Matching a target elastic constant C11 within a set of crystals that contain lanthanum

Using PET-OMat-S in UPET 0.3.1, we went through 10 crystals that contain lanthanum one candidate at a time, looking for one with an elastic constant C11 of 264 GPa, within 9 GPa.

Each candidate's mean nearest-neighbour distance is already available from earlier calculations, and we list these values here.

| candidate | mean nearest-neighbour distance (Å) |
|---|---|
| LaPbBi2 (P4/mmm) | 3.513 |
| LaNiAg (P-62m) | 2.823 |
| LaScO3 (P-6m2) | 2.232 |
| Sr2LaIn (Heusler) | 3.677 |
| LaGdB8C4 (I4/mmm) | 1.773 |
| LaAlBi2O6 (R3) | 2.090 |
| LaLuO3 (P-6m2) | 2.298 |
| LaMg (CsCl type) | 3.437 |
| La2ZnAu (P4/mmm) | 3.260 |
| La3AlB (Pm-3m) | 2.862 |

In earlier results for crystals that contain lanthanum, candidates with a larger mean nearest-neighbour distance mostly had a lower elastic constant C11, so we let the mean nearest-neighbour distance steer the search. The first candidate is LaMg, with an elastic constant C11 of 38 GPa. Being below the target, this calls for a candidate with a smaller mean nearest-neighbour distance. LaAlBi2O6, at 2.090 Å, gives 136 GPa. To bring the result up, we pick a crystal with a smaller mean nearest-neighbour distance, namely LaGdB8C4 (1.773 Å), and obtain 279 GPa. Our results, together with the rule that guided the search, narrow the mean nearest-neighbour distance of the wanted crystal to a window from 1.773 Å to 2.090 Å. No untried candidate lies in that window, so the search ends here after three runs. The closest result was 279 GPa for LaGdB8C4.